Question: which of 12 crystals that contain carbon has a Young's modulus of 199.6 GPa, within 10.0 GPa? Method: MACE-MPA-0 in MACE 0.3.16, one candidate per run.

Earlier calculations give the formation energy of each candidate. They are listed below.

| candidate | structure | formation energy (eV/atom) |
|---|---|---|
| TiFe2C | Heusler | 0.41 |
| ZrAlSiC | P4/mmm | 0.17 |
| ScNbC2 | P4/mmm | -0.59 |
| Hf3Ta5C8 | R-3m | -0.84 |
| CaPCN | R3m | -0.46 |
| V4GeSnC4 | P3m1 | 0.14 |
| NbAlC2 | R-3m | -0.02 |
| ZrTa2SiC2 | P-3m1 | -0.58 |
| Ti2NbMoC4 | Cmm2 | -0.22 |
| Si3Ge5Sn2C10 | C2 | 0.29 |
| NbSi3Ge2C2 | P3m1 | 0.06 |
| Hf5CN4 | R-3m | -1.68 |

Earlier data on crystals that contain carbon link the formation energy to the Young's modulus. A higher formation energy there mostly means a lower Young's modulus. This directs the search.

The first candidate is ScNbC2. Its Young's modulus comes out at 381.6 GPa.

Above the target. The search turns to V4GeSnC4, whose formation energy is 0.14 eV/atom, a higher value. Its result is 85.6 GPa.

By a straight line through the last two results, the target lies at a formation energy of about -0.14 eV/atom. Among those not yet calculated, Ti2NbMoC4 is closest, with -0.22 eV/atom. Its result is 194.1 GPa.

This crystal is the one sought. The search ends.